The question is which of 9 films with (110) faces that contain iridium has a work function of 3.813 eV, within 0.080 eV. The work function is calculated with PBEsol in Quantum ESPRESSO, one candidate at a time. Previously calculated values of the mean nearest-neighbour distance are shown below. Each row is one candidate.

| candidate | crystal structure | film | mean nearest-neighbour distance (Å) |
|---|---|---|---|
| Zr2Al3Ir5(110) | – | 11 Å, Zr at the surface | 2.58 |
| Al5Ni2IrRu2(110) | P4mm | 6.3 Å | 2.49 |
| YIr(110) | CsCl type | 14.3 Å | 2.88 |
| IrSn2(110) | fluorite | 6.7 Å | 2.70 |
| Al3Pt2Ir5(110) | – | 11 Å, Pt at the surface | 2.54 |
| IrMoO5(110) | Amm2 | 6.8 Å | 1.79 |
| Co2AgIr(110) | Pmmm | 6.4 Å | 2.50 |
| CaHfZnIr(110) | F-43m | 7.0 Å | 2.73 |
| Al3Ir5W2(110) | – | 11 Å, W at the surface | 2.58 |

Among films with (110) faces that contain iridium, a larger mean nearest-neighbour distance usually goes with a smaller work function. The search uses this to pick the next candidate.

Candidate one is Co2AgIr(110). Its calculated work function is 5.087 eV.

The value exceeds the target. The search moves to a larger mean nearest-neighbour distance. YIr(110) has 2.88 Å and gives 3.800 eV.

This crystal meets the target. No further candidates were checked.